### Finding a crystal with a given Young's modulus among crystals with the cubic perovskite structure

We now ask which of 9 crystals with the cubic perovskite structure has a Young's modulus of 59 GPa, within 8 GPa, calculating the Young's modulus for one candidate at a time with PET-MAD-S 1.6 in UPET. Earlier calculations provide the mean nearest-neighbour distance for each of the candidates, and we collect these values in the table that follows.

```
candidate,mean nearest-neighbour distance (Å)
SnPbO3,2.2088
RbPbI3,3.4232
BaLiH3,2.1594
PbTiO3,2.1300
NaMoS3,2.5676
SrTiO3,2.1147
MgAuF3,2.1319
MgAgF3,2.1145
AgWO3,2.1067
```

Among crystals with the cubic perovskite structure, a larger mean nearest-neighbour distance has mostly gone together with a lower Young's modulus in earlier results. We use this trend to decide which candidate to try next.

The first candidate is AgWO3, and the calculation gives a Young's modulus of 235 GPa. Since the result is too high, RbPbI3 comes next. Its mean nearest-neighbour distance of 3.4232 Å is larger. The calculation gives 17 GPa. Since the value is too low, the search turns to a smaller mean nearest-neighbour distance, choosing NaMoS3 (2.5676 Å). It gives 57 GPa. The search ends with NaMoS3, whose value of 57 GPa meets the target after three runs.